The task is to find the biaxial strain in the (10-10) plane at which the volume per atom of AlInO3 (R32) reaches 10.677 Å³, to within 0.020 Å³. Calculations with PBEsol in Quantum ESPRESSO are used to answer it. Only the settings -2, -1, 0, +1 and +2 % are available for calculation.

At 0 % the result is 10.546 Å³. Because stretching a crystal usually gives it more volume, a value that is too low points towards +2 %. That setting is run next and yields 10.799 Å³. A straight line through the last two runs suggests +1.0 %. The nearest setting that can be used is +1 %, giving 10.671 Å³. This meets the target of 10.677 Å³ within tolerance. The search is complete after three runs.